The question is at which biaxial strain in the (001) plane the volume per atom of NbRu6Mo (P4/mmm) comes to 14.955 Å³, within 0.020 Å³. The runs use PET-OMat-S in UPET 0.3.1. The available settings are 0, +1, +2 and +3 %. No other setting can be run.

The first run, at 0 %, gives 14.560 Å³. Result so far: too low. From physics, stretching a crystal usually gives it more volume. The search therefore continues with +2 %, which gives 14.811 Å³. Drawing a straight line through the last two results points to about +3.1 %. The next run is at +3 %, the nearest possible. It gives 14.945 Å³. The target 14.955 Å³ is met within the tolerance. The search ends here.